Control of the density of WTeS (P-6m2) through the strain along [1-100] under uniaxial stress

To find the strain along [1-100] under uniaxial stress that gives WTeS (P-6m2) a density of 9.15 g/cm³ within 0.01 g/cm³, I ran a series of PBE+D3(BJ) calculations with VASP. I could run the calculations only at the following settings: 0, +1, +2 and +3 %.

A first run at 0 % resulted in 9.26 g/cm³.

The last result was too high, and because stretching a crystal usually lowers its density, the following run used +2 %. It returned 9.15 g/cm³.

This is within the tolerance, so the search ended there after two runs.